Ni (fcc): biaxial strain in the (111) plane needed for a given Fermi velocity

Looking for the biaxial strain in the (111) plane that gives Ni (fcc) a Fermi velocity of 2.81 ×10⁵ m/s (within 0.01 ×10⁵ m/s). Using PBE in FLEUR MaX-R8.1. The available settings are 0, +0.8, +1.6 and +2.4 %. Nothing in between can be run.

Initial setting +1.6 %. Got 2.76 ×10⁵ m/s. Under the target. A second setting is needed, +2.4 %. Result is 2.73 ×10⁵ m/s.

From a straight line through the last two results: about +0.27 %. Nearest setting, 0 %, gives 2.81 ×10⁵ m/s. The result is within the tolerance. The search is finished after three runs.